The question here is which isotropic strain gives GaP (zinc blende) a volume per atom of 19.0 Å³, within 0.1 Å³. We calculate the volume per atom with PBEsol, using the unnamed code. The calculations are possible at -3, -2.5, -2, -1.5, -1, 0, +0.5, +1, +1.5, +2 and +2.5 % and at no other setting.

We begin with a run at -3 %, which gives 18.4 Å³.

So far the result is too low. We know that a stretched lattice has more volume per atom. This points to 0 %, which yields 20.1 Å³.

We fit a straight line to the last two runs and find the target at roughly -1.94 %. Running at -2 %, the nearest available setting, gives 18.9 Å³.

This meets the target of 19.0 Å³ within the tolerance, and the search finishes after three runs.